### Searching crystals that contain sodium for a target density

The task is to find a crystal with a density of 1.3 g/cm³, within 0.1 g/cm³, among 11 crystals that contain sodium. Calculations run one by one with PBE+D3(BJ) in CP2K. Candidates and their known mean atomic mass:

| candidate | mean atomic mass (u) |
|---|---|
| NaIn (R-3m) | 68.9 |
| NaCl (P6_3/mmc) | 29.2 |
| NaZnAs (P4/nmm) | 54.4 |
| NaAlH4 (I4_1/a) | 9.0 |
| NaLaO2 (R-3m) | 48.5 |
| CsNa3 (P4/mmm) | 50.5 |
| Na3SbO4 (I-43m) | 31.8 |
| Na5CuSb2 (R-3m) | 52.8 |
| NaMgF3 (cubic perovskite) | 20.9 |
| NaS (zinc blende) | 27.5 |
| NaSb (P6_3/mmc) | 72.4 |

Guide for this search: among crystals that contain sodium, those with a higher mean atomic mass mostly have a higher density. This comes from earlier results.

Starting candidate: Na5CuSb2, with 3.4 g/cm³. Too high. So the next pick has a lower mean atomic mass. NaMgF3, with 20.9 u, gives 2.9 g/cm³. The result is above the target. NaAlH4 has a lower mean atomic mass (9.0 u) and is tried next. It gives 1.4 g/cm³. This crystal fits. The search is complete after three runs.